A step-by-step search among crystals that contain lithium for a target minimum direct gap

Here is our question. Which of 12 crystals that contain lithium has a minimum direct gap of 1.53 eV, within 0.20 eV? We calculate the minimum direct gap for one candidate at a time, using r2SCAN in VASP. Before starting, look at the mean atomic mass. The table gives it for all candidates.

```
candidate                  mean atomic mass (u)
LiAuBr2 (R-3m)                             90.9
NaLi2P (Heusler)                           17.0
Li2NbSbO6 (P4/m)                           32.5
LiSbTe2 (P-3m1)                            96.0
Li4SiGeS6 (P1)                             26.7
LiNbO3 (cubic perovskite)                  29.6
LiAlO2 (I4_1/amd)                          16.5
LiBeSb (P6_3mc)                            45.9
Li2TaNbO6 (P4/m)                           38.4
LiInO2 (P6_3/mmc)                          38.4
LiHO (R3m)                                  8.0
Li2TaNbO6 (Fm-3m)                          38.4
```

We can use earlier results for crystals that contain lithium. In these, a higher mean atomic mass usually comes with a smaller minimum direct gap. So the mean atomic mass helps us choose. First we calculate LiNbO3. The result is 2.95 eV. The value lies above the target. The next candidate should have a higher mean atomic mass. LiBeSb has 45.9 u, and it gives 1.47 eV. That is a match. The crystal meets the target of 1.53 eV, and the search ends after two runs.